Here is our question. At which share of Te replaced by Se does the lattice parameter a of WTe2 (single layer) reach 3.353 Å, within 0.010 Å? We answer it with PBEsol calculations in VASP. Keep in mind that only a few settings are available. They are 0, 37.5, 62.5, 87.5 and 100 %.

Our starting point is 100 %. There the calculation gives 3.272 Å. A result that is too low at the outermost setting leaves only one direction open. The subsequent run therefore used 62.5 %, for which the value was 3.350 Å. This value lies within the tolerance. The search ends after two runs.